The task was to identify, among 13 crystals of space group R3m, a crystal with a band gap of 0.705 eV ± 0.100 eV. I calculated candidates one by one using EV93 in VASP. The crystal structures were relaxed beforehand with r2SCAN.

Below, each candidate is shown with its mean atomic mass, known in advance.

```
candidate    mean atomic mass (u)
Ga7Sb2As5                    79.0
Zn2CdHgSe4                   95.0
Zn2CdHgS4                    71.5
MgGa2O4                      32.5
SiC                          20.0
MgAl2O4                      20.3
Zn2CdHgTe4                  119.3
In7Sb2As5                   101.6
Ga2O3                        37.5
ZnCd4Te3Se2                 105.6
Cd4HgTe3Se2                 119.1
MgCd4Te3Se2                 101.5
ZnS                          48.7
```

I guide the choice by a trend seen in earlier results for crystals of space group R3m: those with a higher mean atomic mass mostly have a smaller band gap.

Starting candidate: MgGa2O4, result 3.028 eV. To bring the value down, I picked Zn2CdHgSe4, with a higher mean atomic mass (95.0 u), and got 0.684 eV. That matches the target of 0.705 eV within the tolerance, so this is the crystal I was after.